We screen 11 crystals of space group Im-3m for an elastic constant C44 of 77 GPa, allowing 4 GPa, with sequential MACE-MPA-0 calculations in MACE.

Earlier calculations provide the volume per atom of each candidate, listed in the following table.

\begin{tabular}{lr}
\hline
candidate & volume per atom (Å³) \\
\hline
Ca3Au8 & 23.3 \\
Ti4Al6Co7 & 13.5 \\
Ga4Fe & 16.7 \\
AgTe3 & 29.0 \\
Ti3AlCu4 & 14.2 \\
Ti4Co7Si6 & 12.2 \\
Mn3FeRu12 & 13.5 \\
Fe5Pt3 & 13.8 \\
Al7Pd3 & 16.8 \\
Nb3W5 & 16.8 \\
Mn3FeNi12 & 11.4 \\
\hline
\end{tabular}

The choice of candidates follows a trend seen in earlier results for crystals of space group Im-3m. In these, a larger volume per atom usually comes with a lower elastic constant C44. For Ca3Au8, the first candidate, the calculation gives 17 GPa. A smaller volume per atom should raise the result, so we calculate Al7Pd3, with 16.8 Å³, and find 34 GPa. To bring the value up, we move to Ti4Co7Si6, which has a smaller volume per atom (12.2 Å³). Its result is 127 GPa. From a straight line through the two most recent results, the target corresponds to a volume per atom of about 14.7 Å³. The closest remaining crystal is Ti3AlCu4 (14.2 Å³), with a result of 76 GPa. Ti3AlCu4 meets the target with 76 GPa, after four runs.